Selecting, from films that contain magnesium, a crystal of given electron affinity

Which of 9 films that contain magnesium has an electron affinity of 3.11 eV, within a tolerance of 0.07 eV? To answer this, the electron affinity of individual candidates is calculated in turn with LDA in the unnamed plane-wave code.

Previous calculations have established the mean nearest-neighbour distance of each candidate. The table below presents these values.

| candidate | crystal structure | film | mean nearest-neighbour distance (Å) |
|---|---|---|---|
| MgSnTeS(11-20) | R3m | 10.1 Å | 2.586 |
| Mg4SiGe(101) | P4/mmm | 14.5 Å | 2.688 |
| Mg2ZnCdO4(11-20) | P3m1 | 6.6 Å | 1.918 |
| MgSnN2(11-20) | R3m | 10.1 Å | 2.001 |
| MgV2O6(110) | C2/m | 6.4 Å | 1.724 |
| MgCdS2(11-20) | P3m1 | 4.0 Å | 2.368 |
| Mg2CdHg2Te3S2(010) | Cm | 8.7 Å | 2.556 |
| MgCd3O4(10-10) | – | 12 Å, Mg at the surface | 2.040 |
| MgSiO3(11-20) | R-3 | 7.1 Å | 1.754 |

The choice of candidates draws on earlier results for films that contain magnesium, which indicate that a larger mean nearest-neighbour distance mostly goes together with a smaller electron affinity.

For MgSnN2(11-20), the first crystal considered, the electron affinity comes out as 5.02 eV.

To lower the result, a candidate with a larger mean nearest-neighbour distance is selected, namely MgSnTeS(11-20) (2.586 Å). It yields 4.14 eV.

Since the result exceeds the target, the next candidate is chosen with a larger mean nearest-neighbour distance. This is Mg4SiGe(101), with a mean nearest-neighbour distance of 2.688 Å, and its calculation yields 3.15 eV.

This crystal is therefore the one that was sought, and the search ends after three runs.